## Finding the share of O replaced by S at which HfTi3O8 (Cmmm) reached a chosen mean nearest-neighbour distance

Our goal was a mean nearest-neighbour distance of 2.398 Å, within 0.020 Å, for HfTi3O8 (Cmmm). The question was which share of O replaced by S gave this, and we found out by calculation with SevenNet-l3i5 in SevenNet. We could only run calculations at 0, 25, 50, 87.5 and 100 %, so we limited the search to these settings.

We started at 87.5 % and got 2.263 Å. The result was too low. With only one point we could not know which way to go, so a second run at 25 % followed. It gave 2.028 Å. The change went against us, so we tried 100 % on the opposite side. It gave 2.395 Å. This was within the tolerance, so the search stopped here.

The runs described so far are gathered in the following table, in the order in which they were done.

| share replaced (%) | mean nearest-neighbour distance (Å) |
|---|---|
| 87.5 | 2.263 |
| 25 | 2.028 |
| 100 | 2.395 |